The aim is to find, among 10 zirconium-doped crystals that contain oxygen, a crystal whose change in volume per atom equals 1.733 % to within 0.070 %. Candidates are evaluated successively by SevenNet-0 calculations with SevenNet.

The following table gives the distance to the site's neighbours of the candidates, taken from previous calculations.

| candidate | crystal structure | defect | mean distance to neighbours (Å) |
|---|---|---|---|
| K2TaNbO6 | Pmm2 | Zr-doped, cell of 40 atoms | 2.12 |
| ScFe2BiO6 | R3 | Zr-doped, cell of 40 atoms | 2.14 |
| TiSiO4 | C2 | Zr-doped, cell of 36 atoms | 1.97 |
| HfO2 | P2_1/c | Zr-doped, cell of 24 atoms | 2.18 |
| LaVO4 | I4_1/amd | Zr-doped, cell of 36 atoms | 1.98 |
| TiAlO3 | R-3 | Zr-doped, cell of 40 atoms | 2.13 |
| LiPb2BiO6 | R3 | Zr-doped, cell of 30 atoms | 2.14 |
| VO2 | P4_2/mnm | Zr-doped, cell of 24 atoms | 2.11 |
| Ta2O5 | Cmmm | Zr-doped, cell of 28 atoms | 2.11 |
| TaNbO5 | Pm | Zr-doped, cell of 28 atoms | 2.11 |

For zirconium-doped crystals that contain oxygen, prior data suggest that the distance to the site's neighbours and the change in volume per atom move in opposite directions: a larger distance to the site's neighbours mostly coincides with a smaller change in volume per atom. This relation is used to guide the search.

For the first candidate, Zr-doped ScFe2BiO6, the calculation yields 0.916 %. The result being too low, the search proceeds to Zr-doped VO2, whose distance to the site's neighbours of 2.11 Å is smaller. It returns 3.386 %. From a straight line through the last two results, a distance to the site's neighbours of about 2.13 Å is expected to meet the target. The remaining candidate nearest to this is Zr-doped TiAlO3, at 2.13 Å, giving 1.745 %. This crystal is therefore the one sought, and the search ends after three runs.